# Search for a prescribed effective hole mass among crystals that contain strontium

Using VASP with AM05, we screen 12 crystals that contain strontium one by one for an effective hole mass of 0.53 mₑ within 0.03 mₑ. Earlier calculations give the band gap of each candidate:

<table>
<tr><th>candidate</th><th>structure</th><th>band gap (eV)</th></tr>
<tr><td>Sr3Ti2O7</td><td>I4/mmm</td><td>1.85</td></tr>
<tr><td>Sr2TiPbO6</td><td>P4/mmm</td><td>0.47</td></tr>
<tr><td>Sr2H2BrCl</td><td>P4mm</td><td>3.83</td></tr>
<tr><td>SrSnO3</td><td>cubic perovskite</td><td>1.29</td></tr>
<tr><td>Sr2SiO4</td><td>I4/mmm</td><td>4.21</td></tr>
<tr><td>SrS</td><td>rock salt</td><td>2.39</td></tr>
<tr><td>SrMgO2</td><td>P4/mmm</td><td>1.87</td></tr>
<tr><td>SrTiO3</td><td>cubic perovskite</td><td>1.78</td></tr>
<tr><td>SrTiBi2O6</td><td>R32</td><td>0.76</td></tr>
<tr><td>SrMgS2</td><td>P4/mmm</td><td>1.62</td></tr>
<tr><td>SrMgSe2</td><td>P4/mmm</td><td>0.91</td></tr>
<tr><td>SrZrAl2O6</td><td>P4/mmm</td><td>1.73</td></tr>
</table>

Guided by earlier results, in which crystals that contain strontium with a larger band gap mostly show a larger effective hole mass, the search proceeds accordingly.

First, Sr2SiO4 is calculated: 1.15 mₑ.

To lower the result, the next candidate has a smaller band gap: SrMgO2 at 1.87 eV, yielding 1.04 mₑ.

This is too high, so a crystal with a smaller band gap follows: Sr2TiPbO6 (0.47 eV), giving 0.54 mₑ.

This crystal is the one sought, and the search ends.